Selecting among crystals of space group I-4m2 by density of states near the Fermi level

Which of 13 crystals of space group I-4m2 has a density of states near the Fermi level of 0.364 states/eV per atom, within 0.030 states/eV per atom? To answer this, the density of states near the Fermi level is calculated with PBEsol in GPAW for one candidate after another.

Earlier calculations give the volume per atom of each candidate, as listed below.

| candidate | volume per atom (Å³) |
|---|---|
| Ge2Pb3C | 26.65 |
| GaGeSbTe4 | 28.31 |
| TiAlAgRu | 14.85 |
| InCuAg2 | 16.40 |
| AlCoNiCu | 11.28 |
| HfSi2Ge3 | 23.59 |
| ZrHf2TaN4 | 11.24 |
| MnFeNi2 | 11.25 |
| ZrMnC | 13.17 |
| TiMoN | 11.71 |
| TiAl2Ag | 15.99 |
| PtSi | 15.39 |
| InGeBiSe4 | 25.33 |

Earlier results for crystals of space group I-4m2 show that those with a larger volume per atom mostly have a lower density of states near the Fermi level. This guides the choice of candidates.

We start with Ge2Pb3C, which gives 0.302 states/eV per atom.

That is too low. A candidate with a smaller volume per atom is needed, so InGeBiSe4 (25.33 Å³) comes next and gives 0.212 states/eV per atom.

Contrary to the rule of thumb, InGeBiSe4 moved the result further from the target. This shows that the volume per atom is not all that matters. We continue. Since the value is too low, the next choice is HfSi2Ge3, with a smaller volume per atom of 23.59 Å³. The result is 0.393 states/eV per atom.

This crystal meets the requirement, and the search ends here.